Using LDA calculations in GPAW, one crystal at a time, we look among 14 crystals of the Cu3Au type that contain palladium for a mean nearest-neighbour distance of 2.74 Å, within 0.01 Å. For each candidate we already know the mean atomic mass, as shown in the following table.

```
candidate  mean atomic mass (u)
LuPd3                       124
ZrPd3                       103
Pd3Pb                       132
ScPd3                        91
TiPd3                        92
AgPd3                       107
Pd3Pt                       129
LaPd3                       115
AlPd3                        87
Ag3Pd                       108
Cu3Pd                        74
InPd3                       109
FePd3                        94
MgPd3                        86
```

Among crystals of the Cu3Au type that contain palladium, earlier results show that a higher mean atomic mass mostly goes with a larger mean nearest-neighbour distance. This trend helps us decide which candidate to try next.

1. The first candidate is TiPd3, and its mean nearest-neighbour distance comes out as 2.71 Å.
2. We are below the target and therefore move to a higher mean atomic mass. For FePd3, at 94 u, we find 2.68 Å.
3. The step to FePd3 went against the rule of thumb and away from the target. The mean atomic mass alone does not settle the matter, so we go on. Since the result is too low, we choose AgPd3, whose mean atomic mass of 107 u is higher. The calculation gives 2.74 Å.

The result meets the condition, so this is the crystal sought, found after three runs.